Locating a wanted mean nearest-neighbour distance among crystals that contain tungsten

The task is to find, among 12 crystals that contain tungsten, a crystal whose mean nearest-neighbour distance lies within 0.0070 Å of 2.4861 Å. Candidates are calculated one after the other with PBE+D3(BJ) in the unnamed code. The candidates are listed below together with their known mean atomic masses.

```
candidate    structure  mean atomic mass (u)
W3MoS8           P-6m2                    75
VWTe2S2           P3m1                    92
WMoSe2S2          P3m1                    84
NbWSe2S2         P-6m2                    83
W2MoTe3Se3          Cm                   120
NbW3Te4S4           Pm                   107
TiReW2S8          Pmm2                    72
TiWTe2S2          P3m1                    92
ZrW3Se8          P-6m2                   106
WSeS              C2/m                    98
NbWTe2S2            Pm                    99
HfWMo2Se3S5         Pm                    79
```

The search is guided by earlier results for crystals that contain tungsten, in which those with a higher mean atomic mass mostly also have a larger mean nearest-neighbour distance.

For the first candidate, WMoSe2S2, the calculated mean nearest-neighbour distance is 2.4479 Å.

The result lies below the target. The next candidate therefore has a higher mean atomic mass: VWTe2S2, at 92 u, which gives 2.4883 Å.

This is the crystal sought, since its result meets the target of 2.4861 Å.